We determine, through calculations with PBEsol in VASP, the pressure at which the mean nearest-neighbour distance of In4AsN3 (Pmm2) equals 2.13 Å within 0.01 Å. Runs were possible at 0, 5, 10 and 20 GPa and at no other settings, which limits the question to these points.

The first run, at 5 GPa, gives 2.20 Å. The value so far was too high. Because pressure usually brings the atoms closer together, the next run used 10 GPa, which gave 2.17 Å.

From the last two runs, a linear estimate puts the target at roughly 16.7 GPa. At 20 GPa, the closest setting available, the result is 2.13 Å. This lies within the tolerance, so the search ends here.